Using PBE in VASP 6.6.1, we go through 12 films that contain manganese one at a time, looking for a net spin moment per atom of 2.419 μB within 0.070 μB.

We start from known values. Earlier calculations give the following densities of states near the Fermi level:

| candidate | crystal structure | film | DOS within 0.2 eV of the Fermi level (states/eV per atom) |
|---|---|---|---|
| MnFe2Co2(001) | C2/m | 13.6 Å | 1.0 |
| MnZnPd4(010) | P2_1/m | 6.2 Å | 0.4 |
| NaMnP(100) | P4/nmm | 9.4 Å | 0.5 |
| MnFe6(100) | C2/m | 4.4 Å | 1.3 |
| MnFeO2(001) | I4_1/amd | 4.5 Å | 0.5 |
| NbMn2Al(110) | Heusler | 4.2 Å | 0.8 |
| MnCo2Au(110) | Pmm2 | 4.3 Å | 1.0 |
| MnCrB8(100) | C2/m | 5.4 Å | 0.5 |
| MnFeNi2(110) | P4/mmm | 7.4 Å | 0.9 |
| CaMnSi(100) | P4/nmm | 7.9 Å | 0.6 |
| MnCr2Te6(001) | – | 8 Å, Cr at the surface | 0.5 |
| MnFeNi(110) | I4mm | 5.2 Å | 1.0 |

For films that contain manganese, earlier results suggest a simple rule: a higher density of states near the Fermi level mostly means a larger net spin moment per atom. We follow it here.

Our first calculation, for MnZnPd4(010), gives 0.807 μB.

Since the result is below the target, we pick MnFe2Co2(001), with a higher density of states near the Fermi level of 1.0 states/eV per atom. Result: 2.309 μB.

The value is too low. Going to a higher density of states near the Fermi level, the next candidate is MnFe6(100) at 1.3 states/eV per atom, giving 2.446 μB.

This is the crystal we were looking for, found after three runs.